Tuning the band gap of CdS (wurtzite) by shear strain between [0001] and [1-100]

This entry determines, by PBEsol calculations in FLEUR, the shear strain between [0001] and [1-100] at which CdS (wurtzite) attains a band gap of 1.009 eV within 0.008 eV. The available settings are limited to 0, +2.25, +4.5 and +6.75 %. No other settings can be run.

The run at 0 % comes first and gives 1.091 eV. The first run used a setting at one end of the available range, and its result was too high. Only the settings on one side of it are left, so I run +2.25 % next. It gives 1.069 eV. Drawing a straight line through the two latest results, I expect the target at roughly +8.4 %. The nearest setting I can use is +6.75 %. It gives 0.989 eV. Since +2.25 % and +6.75 % bracket the target, I try +4.5 %, which lies between them, and get 1.031 eV. I end the search without a match. Between +4.5 % and +6.75 %, two neighbouring settings, the result passes 1.009 eV, yet both fall outside the tolerance. Of the two, +6.75 % comes closest with 0.989 eV. Interpolating linearly, I place the target at about +5.7 %.